Using PBEsol in the unnamed code, we look for a crystal with a longitudinal speed of sound of 12.4 km/s, within 0.2 km/s, among 9 crystals of three elements. The candidates are calculated one by one. From earlier calculations we already know the volume per atom of every candidate. Here they are:

| candidate | structure | volume per atom (Å³) |
|---|---|---|
| B2PN | Pmn2_1 | 8.547 |
| NiPd2Sn | P4/mmm | 14.685 |
| NbWMo2 | P4/mmm | 15.871 |
| Al3PN2 | P3m1 | 13.182 |
| GaPO4 | C222_1 | 14.265 |
| NiCuRu | P3m1 | 11.898 |
| Cd4SO3 | Pm-3m | 14.639 |
| TaSbO5 | Pm | 13.736 |
| CuAgPt | half-Heusler | 16.195 |

Earlier results tell us something useful here: among crystals of three elements, the longitudinal speed of sound is mostly lower when the volume per atom is larger. The choice of candidates follows this trend.

We start with NiCuRu. Its longitudinal speed of sound is 6.0 km/s.

The result is below the target. We therefore pick a crystal with a smaller volume per atom, B2PN (8.547 Å³), and get 12.4 km/s.

That meets the target of 12.4 km/s within the tolerance, so this is the crystal we wanted.